We seek the biaxial strain in the (001) plane at which LaScO3 (Pnma) has a density of 5.766 g/cm³, to within 0.020 g/cm³, and determine it with PBE calculations in Quantum ESPRESSO. We are restricted to the settings -2.4, -1.2, 0, +1.2 and +2.4 %, since these are the only ones for which calculations can be run.

We begin at 0 % and obtain 5.682 g/cm³. The value so far is too low. Since stretching a crystal usually lowers its density, the next setting lies on the side that corrects this, and it is -2.4 %. It gives 5.854 g/cm³. The last two runs, joined by a straight line, point to roughly -1.2 %. At -1.2 %, the nearest available setting, the result is 5.766 g/cm³. The target of 5.766 g/cm³ is thus met within the tolerance, and the search ends.